Search over 9 crystals that contain zirconium for an effective electron mass of 0.66 mₑ within 0.01 mₑ. Method: WC in FLEUR, one candidate per run. Before these calculations, the structures were relaxed using PBEsol.

Minimum direct gap for each candidate, from earlier calculations:

| candidate | structure | minimum direct gap (eV) |
|---|---|---|
| ZrSnC2 | P-4m2 | 0.561 |
| Zr3N4 | I-43d | 0.779 |
| ZrNiGe | half-Heusler | 1.001 |
| CaZr2SnO6 | P4/mmm | 2.657 |
| KCaZrTaO6 | F-43m | 2.728 |
| ZrZnAl2N4 | Pm | 2.470 |
| SrZrAl2O6 | P4/mmm | 2.326 |
| ZrGeO4 | P-4m2 | 1.075 |
| Sr2ZrHfO6 | I4/m | 3.899 |

The choice is guided by earlier results for crystals that contain zirconium: a larger minimum direct gap mostly means a larger effective electron mass. The first run, for KCaZrTaO6, gives 0.46 mₑ. Too low, hence Sr2ZrHfO6, with minimum direct gap 3.899 eV, which is larger. It gives 0.66 mₑ. This matches 0.66 mₑ within the tolerance, so this crystal is the one looked for.